So for Cu3Sn (Pmmn), we're looking for the share of Cu replaced by Ni where the volume per atom comes out at 13.668 Å³, within 0.060 Å³. The runs are PBEsol, done in VASP. We can't pick any setting we like. We can run at 0, 16.7, 50 and 100 %, and only there.

We start at 100 %. That gives 12.427 Å³. The first run used the extreme setting. Its value came out too low. That leaves one direction. We try 50 % and get 13.026 Å³. Right direction, too small a step. Next is 0 %. Result: 13.855 Å³. Put a straight line through those two points. The target sits at roughly 11 %. We run 16.7 %, the nearest setting, and get 13.544 Å³. 0 % and 16.7 % are neighbours. The target of 13.668 Å³ lies between their results. Neither result is within the tolerance, though. The closest is 16.7 %, with 13.544 Å³. A straight line between the two reaches 13.668 Å³ at about 10 %.

Here are all the runs, in the order we made them.

| share replaced (%) | volume per atom (Å³) |
|---|---|
| 100 | 12.427 |
| 50 | 13.026 |
| 0 | 13.855 |
| 16.7 | 13.544 |